# Lattice parameter c of Mn3CdTe4 (P-3m1) as a function of pressure

This section finds, by PBE calculations in SIESTA, the pressure at which the lattice parameter c of Mn3CdTe4 (P-3m1) comes within 0.020 Å of 13.395 Å. Calculations are available only at 0, 1.5, 3, 4.5 and 6 GPa.

Run 1: 1.5 GPa, result 13.294 Å. The result is too low. The next setting, 0 GPa, was taken on the side indicated by the fact that pressure usually shortens the lattice parameters. It gave 13.383 Å. The deviation from the target 13.395 Å is within the tolerance, so the search stops here.